Which of 12 oxygen-doped crystals has a change in volume per atom of -0.441 %, to within 0.060 %? The change in volume per atom is obtained candidate by candidate from MACE-MPA-0 calculations in MACE 0.3.16.

From earlier calculations, the candidates have the following values of distance to the site's neighbours.

```
candidate  crystal structure                     defect  mean distance to neighbours (Å)
YScIn2N4                R-3m  O-doped, cell of 32 atoms                           2.3959
Ti4CN3                P4/mmm  O-doped, cell of 32 atoms                           2.1979
AlIn3N4                   Cm  O-doped, cell of 32 atoms                           2.2111
GaAl3N4                P-43m  O-doped, cell of 32 atoms                           2.0181
Y2ScAlN4                R-3m  O-doped, cell of 32 atoms                           2.3567
Zr2Hf2CN3                R3m  O-doped, cell of 32 atoms                           2.3540
Al2GaBP3N               Amm2  O-doped, cell of 32 atoms                           2.0742
Cu2GeS3                 Imm2  O-doped, cell of 30 atoms                           2.4858
CdSiN2                Pna2_1  O-doped, cell of 32 atoms                           1.7912
AlBN2                    R3m  O-doped, cell of 32 atoms                           2.1013
Sr2BBrN2                R-3m  O-doped, cell of 24 atoms                           3.0357
YAl3In2N6               P3m1  O-doped, cell of 48 atoms                           2.2936
```

The choice of candidates rests on a trend seen in earlier results for oxygen-doped crystals, where a larger distance to the site's neighbours mostly comes with a smaller change in volume per atom.

1. The search begins with O-doped Y2ScAlN4, whose change in volume per atom comes out as -0.125 %.
2. As the result exceeds the target, the next candidate has a larger distance to the site's neighbours. This is O-doped YScIn2N4, at 2.3959 Å, which gives 0.421 %.
3. For O-doped YScIn2N4, the value departs from the target rather than approaching it. The distance to the site's neighbours thus accounts for only part of the variation, and further candidates are needed. Since the result is too high, O-doped Cu2GeS3 is chosen next for its larger distance to the site's neighbours (2.4858 Å). Its calculation yields -0.452 %.

This crystal thus meets the target of -0.441 % within the tolerance and ends the search after three runs.